The goal is a maximum zone-centre phonon frequency without LO shift of 255.68 cm⁻¹, to within 10.00 cm⁻¹, among 10 crystals of space group P-6m2. Candidates are calculated one after another with MACE-MPA-0 in MACE. Previous calculations provide the mean nearest-neighbour distance for each candidate, shown in the table.

| candidate | mean nearest-neighbour distance (Å) |
|---|---|
| Ti4AlInN2 | 2.2936 |
| Ni3Pd | 2.5024 |
| La2HfN2O2 | 2.2883 |
| Sc2GaInSe6 | 2.6511 |
| VMoN2 | 2.1239 |
| La2ScAlO6 | 2.0617 |
| Ti6CoCu | 2.6910 |
| NdCoAuSi3 | 2.5593 |
| ZrTa6SiC4 | 2.3045 |
| Ba2Hf2Te3Se3 | 2.9670 |

The mean nearest-neighbour distance serves as a guide here, since earlier results for crystals of space group P-6m2 show that a larger mean nearest-neighbour distance mostly comes with a lower maximum zone-centre phonon frequency without LO shift.

The calculation for La2ScAlO6, the first candidate, yields 819.26 cm⁻¹. Above the target. Next is Ba2Hf2Te3Se3, whose mean nearest-neighbour distance is larger at 2.9670 Å, with a result of 188.03 cm⁻¹. Too low, so next comes a crystal with a smaller mean nearest-neighbour distance: Ti6CoCu, at 2.6910 Å. It gives 245.48 cm⁻¹. A straight line through the last two results gives a target mean nearest-neighbour distance of about 2.6420 Å. Sc2GaInSe6, at 2.6511 Å, is the closest one left and yields 251.51 cm⁻¹. This crystal is the one sought, and the search ends here.